# Tuning the band gap of WS2 (single layer) by biaxial strain in its plane

This section determines, by GFN1-xTB calculations in tblite 0.8.0, the biaxial strain in its plane for which the band gap of WS2 (single layer) is 1.93 eV, within 0.02 eV. No settings other than -1, -0.5, 0, +0.5 and +1 % are accessible to calculation.

The first run, at 0 %, gives 2.16 eV.

With the value too high and the trend unknown, the next run is placed at +1 %, giving 1.94 eV.

As this is within the tolerance of the target value, no further runs were made. The search required two runs.